Task: find the biaxial strain in the (010) plane at which the mean nearest-neighbour distance of In4Au (Ccce) reaches 2.852 Å, within 0.001 Å. Calculations with PET-MAD-S 1.6 in UPET answer this. Runs are possible only at -2, -1, 0, +1 and +2 %.

A first calculation at 0 % returns 2.845 Å. Because stretching a crystal usually moves its atoms apart, a value that is too low calls for a move toward +1 %. There the result is 2.848 Å. The last two results, joined by a straight line, point to about +2.3 %. At +2 %, the closest setting, the value is 2.852 Å. That is within the tolerance of the target, so the search ends.